The volume per atom of WMoSe2S2 (P3m1) should come to 19.042 Å³, within 0.060 Å³. Runs with r2SCAN+rVV10 in the unnamed plane-wave code search for the biaxial strain in the (0001) plane that gives it. The only available settings are -2, -1, 0, +1 and +2 %.

The first run, at +2 %, gives 19.938 Å³.

The value so far is too high. Since stretching a crystal usually gives it more volume, the next run uses +1 %, which gives 19.631 Å³.

A straight line through the last two runs reaches the target at about -0.9 %. The nearest available setting, -1 %, gives 19.027 Å³.

This meets the target of 19.042 Å³ within tolerance, and no further runs are needed.